Screening crystals that contain phosphorus by mean nearest-neighbour distance

I am looking for a crystal among 15 crystals that contain phosphorus whose mean nearest-neighbour distance is 2.6718 Å, within 0.0400 Å. Each candidate is calculated in turn with LAK in VASP.

For all candidates the mean atomic mass is known in advance:

| candidate | structure | mean atomic mass (u) |
|---|---|---|
| Ca2LaGeP | P4mm | 65 |
| BiPO4 | Cmcm | 51 |
| Mg2P2O7 | C2/m | 20 |
| In3As2P | I-4m2 | 88 |
| AlInP2 | P-4m2 | 51 |
| K5PS4Cl2 | Amm2 | 35 |
| Al6P5N | P31m | 28 |
| Na2AsPH8O10 | Pm | 15 |
| CdSnP2 | I-42d | 73 |
| Al2AsP | P-4m2 | 40 |
| NbP | I4_1md | 62 |
| MoP | WC type | 63 |
| GeSn2P4 | P2_1/m | 62 |
| InB2PN2 | P3m1 | 33 |
| KSn4P3O12 | R3c | 40 |

Earlier results for crystals that contain phosphorus show that those with a higher mean atomic mass mostly have a larger mean nearest-neighbour distance. This guides the choice of the next candidate.

The first candidate is MoP, and its mean nearest-neighbour distance comes out as 2.4726 Å. Since the value is too low, a higher mean atomic mass is needed. CdSnP2 has 73 u and gives 2.5681 Å. The last two results, on a straight line, call for a mean atomic mass near 84 u. In3As2P comes closest with 88 u and gives 2.6462 Å. This is the crystal that was looked for, so the search ends here.